### The share of In replaced by Al that gives Ga3InN4 (Cm) a chosen volume per atom

Task: find the share of In replaced by Al at which the volume per atom of Ga3InN4 (Cm) reaches 11.8 Å³, within 0.1 Å³. Calculations with SevenNet-0 in SevenNet answer this. Runs are possible only at 0, 33.3, 66.7 and 100 %.

At 0 %, the first result is 12.8 Å³. Already at an end of the range, the first run gave a value that is too high. That leaves settings on one side only. Next is 33.3 %, which gives 12.3 Å³.

Drawing a straight line through the last two results puts the target at about 67 %. The run at 66.7 %, the nearest setting, gives 11.8 Å³. Close enough to 11.8 Å³. The search stops after three runs.